The task is to find the pressure at which B2PN (P3m1) has a maximum zone-centre phonon frequency without LO shift of 974.64 cm⁻¹, within 1.00 cm⁻¹. Each trial is a PBEsol calculation in VASP. It should be borne in mind that the computations are limited to 0, 1.5, 3 and 4.5 GPa.

A first calculation at 0 GPa yields 960.33 cm⁻¹.

With the first run made at a limit of the range and its value too low, settings on only one side are left for consideration. 1.5 GPa is selected next. The result is 968.32 cm⁻¹.

A straight line through the last two runs reaches the target at about 2.7 GPa. The nearest available setting is 3 GPa, which gives 973.96 cm⁻¹.

This is within the tolerance, so the search stops here.